### Search for a target quasiparticle mass enhancement among crystals of space group P-62m

Which of 14 crystals of space group P-62m has a quasiparticle mass enhancement of 4.122, within 0.100? The quasiparticle mass enhancement is calculated with PBEsol+DMFT in w2dynamics, one candidate at a time. The geometries were taken from an earlier relaxation with PBEsol. DMFT describes the paramagnet at 600 K. Values of the maximum instantaneous d-shell moment for all candidates were available from earlier calculations and are collected below.

| candidate | max. instantaneous moment of a d shell (μB) |
|---|---|
| GaFe6Ge2 | 2.2 |
| Zr3Al3PdRh2 | 1.2 |
| FeCo5 | 2.2 |
| FeNiAs | 2.1 |
| FeNiP | 1.9 |
| AlFe6Ge2 | 2.1 |
| Fe5Co | 1.9 |
| Zr3Al3Ag2Pd | 0.8 |
| Fe6SiGe2 | 2.2 |
| Fe6SiSn2 | 2.3 |
| Fe6Ge2B | 2.2 |
| Fe6Si2B | 2.1 |
| FeNiSb | 2.3 |
| TiCoGe | 1.6 |

For crystals of space group P-62m, earlier results indicate that the quasiparticle mass enhancement is mostly larger where the maximum instantaneous d-shell moment is larger. The choice of candidates follows this. The first candidate is FeNiAs, with a quasiparticle mass enhancement of 3.120. This lies below the target. With its larger maximum instantaneous d-shell moment of 2.3 μB, Fe6SiSn2 is calculated next and gives 4.176. This result lies within the tolerance, so this crystal is the one looked for.